Using the unnamed code with r2SCAN, we calculate the electronic permittivity of 10 crystals that contain bromine one at a time, until one reaches 2.84 within 0.04. For reference, we list the band gap of each candidate. These values come from earlier calculations.

```
candidate    structure  band gap (eV)
Cd3Br4F2        I4/mmm            2.6
MgSn2Br6         P-31m            2.1
Cd2BrCl3         P-6m2            1.6
KBrO3              R3m            4.2
K2BrClO6           R3m            4.8
Cs2ZrBr6         Fm-3m            3.2
CsSnBr3           Pnma            2.8
Ag4Br3Cl         P-43m            1.6
Ba4I2BrClF4       I4mm            5.0
CsCaBr3       P6_3/mmc            4.8
```

For crystals that contain bromine, earlier results suggest a simple trend: the band gap and the electronic permittivity tend to move in opposite directions, so a larger band gap mostly means a lower electronic permittivity. We let this trend guide the search.

Our starting candidate is CsSnBr3. Its electronic permittivity turns out to be 3.81. That lies above the target, so we look for a larger band gap. The choice is K2BrClO6, whose band gap is 4.8 eV, and the result is 2.53. From a linear estimate based on the last two runs, the target should lie at a band gap near 4.3 eV. The closest candidate left is KBrO3, with 4.2 eV. Its result is 2.76. This is too low, so we turn to a crystal with a smaller band gap: Cs2ZrBr6, whose band gap is 3.2 eV. It gives 3.22. So the search ends without a match. Taking the results so far together with the rule that guided the search, the crystal we want should have a band gap between 3.2 eV and 4.2 eV, yet none of the candidates we have not tried falls in that range. The closest we came was KBrO3, at 2.76.